We want the mean nearest-neighbour distance of TlSnF3 (cubic perovskite) to come to 2.4426 Å, within 0.0030 Å, and ask which pressure achieves this. The answer comes from PBEsol calculations in ABINIT. Only the settings 0, 1.5, 3 and 4.5 GPa are open to calculation, and no values in between can be tried.

We begin at 0 GPa and obtain 2.5090 Å. So far the value is too high. Physics gives a clear hint here: pressure usually brings the atoms closer together. Following that hint, we move to 3 GPa and obtain 2.4600 Å. By a straight-line estimate from the two latest runs, we need about 4.1 GPa. The closest setting is 4.5 GPa, which gives 2.4405 Å. This is within the tolerance, and the search ends here after three runs.